### Finding the share of Ta replaced by Nb that gives Ta6Fe7 (R-3m) a wanted formation energy

Question: at what share of Ta replaced by Nb is the formation energy of Ta6Fe7 (R-3m) equal to -0.248 eV/atom, within 0.004 eV/atom? Method: PBEsol calculations with the unnamed plane-wave code. Keep in mind that runs can be done at 0, 16.7, 50, 83.3 and 100 % and nowhere in between.

Start with 50 %: the result is -0.206 eV/atom.
The result lies above the target. A second run at 100 % shows which way to go: it gives -0.170 eV/atom.
The result moved away from the target. The next run is on the other side, at 16.7 %, and gives -0.232 eV/atom.
That step went the right way but not far enough, so we go on to 0 %. It gives -0.245 eV/atom.
This meets the target within the tolerance, and the search ends.

For reference, the table gives every run in the order in which it was done.

| share replaced (%) | formation energy (eV/atom) |
|---|---|
| 50 | -0.206 |
| 100 | -0.170 |
| 16.7 | -0.232 |
| 0 | -0.245 |